### Finding the biaxial strain in its plane at which MoTeSe (single layer) has a desired film height

The aim was to find the biaxial strain in its plane at which MoTeSe (single layer) attained a film height of 3.497 Å within 0.007 Å. Calculations were performed with MACE-MPA-0 in MACE 0.3.16. Only the settings -2.4, -1.2, 0, +1.2 and +2.4 % were available for the calculations.

The search began at 0 %, which gave 3.482 Å. The value so far was too low, so a second calculation was performed at -1.2 % to determine the direction. This gave 3.515 Å. The results for -1.2 % and 0 %, adjacent among the available settings, enclosed the target of 3.497 Å, but both missed the tolerance. With 3.482 Å, 0 % was the closer of the two. A linear estimate between them located the target near -0.5 %.